Locating a target maximum zone-centre phonon frequency without LO shift among crystals that contain potassium

One candidate at a time, the maximum zone-centre phonon frequency without LO shift of 11 crystals that contain potassium is calculated with MACE-MPA-0 in MACE 0.3.16 until one lies within 20 cm⁻¹ of 848 cm⁻¹. From earlier calculations, the mean nearest-neighbour distances of the candidates are as follows.

\begin{tabular}{lr}
\hline
candidate & mean nearest-neighbour distance (Å) \\
\hline
KP2HO6 (R32) & 1.786 \\
K6TaNbS16 (C2) & 2.393 \\
KLaHf2S6 (P4/mmm) & 2.660 \\
KBiO2 (R-3m) & 2.553 \\
K2MgO2 (Immm) & 2.291 \\
KTi2TaO6 (P4mm) & 2.003 \\
KLiTaNbO6 (C2) & 2.056 \\
KLaZrO4 (P4/nmm) & 2.194 \\
KScHf2O6 (I-42m) & 2.161 \\
RbKNb2O6 (R3m) & 2.092 \\
K2NbSbO6 (Pmm2) & 2.154 \\
\hline
\end{tabular}

In earlier results for crystals that contain potassium, the maximum zone-centre phonon frequency without LO shift is mostly lower where the mean nearest-neighbour distance is larger. This is used to choose the next candidate.

For K6TaNbS16, the first candidate, the maximum zone-centre phonon frequency without LO shift comes out as 492 cm⁻¹.

Too low. Next comes KTi2TaO6, whose mean nearest-neighbour distance is smaller, at 2.003 Å, and its result is 835 cm⁻¹.

With this result, the crystal sought has been found.